**Ni4GeSn (P-6m2): search over pressure for a target density**

Task: find the pressure at which the density of Ni4GeSn (P-6m2) reached 9.59 g/cm³, within 0.02 g/cm³. Calculations were run with PET-OMAD-S in UPET 0.3.1. Only the settings 0, 2.5, 5 and 7.5 GPa were available for runs.

The series began at 0 GPa, with a result of 9.45 g/cm³. The value so far was too low. Since pressure raises the density, the next run used 5 GPa, on the side this pointed to, and gave 9.71 g/cm³. The last two results, joined by a straight line, put the target near 2.7 GPa. The next run was at 2.5 GPa, the closest available, and gave 9.59 g/cm³. That met the target within the tolerance. The search was closed after three runs.

The runs were as follows, in the order they were done.

| pressure (GPa) | density (g/cm³) |
|---|---|
| 0 | 9.45 |
| 5 | 9.71 |
| 2.5 | 9.59 |